### The pressure that gives B (R-3m) a chosen lattice thermal conductivity at 300 K

At which pressure does the lattice thermal conductivity at 300 K of B (R-3m) reach 134.2 W/(m K)? A deviation of 1.0 W/(m K) is allowed. The runs use PBEsol in GPAW. The settings at which a calculation may be performed are restricted to 0, 2.5, 5, 7.5 and 10 GPa.

The first run is at 2.5 GPa. It gives 118.5 W/(m K). The result falls short of the target. A second run is needed to find the direction. At 5 GPa the value is 123.7 W/(m K).

The last two runs give a straight line. That line hits the target at roughly 10.0 GPa. So the next run is at 10 GPa. It yields 133.8 W/(m K). The target is met within the tolerance. That ends the search after three runs.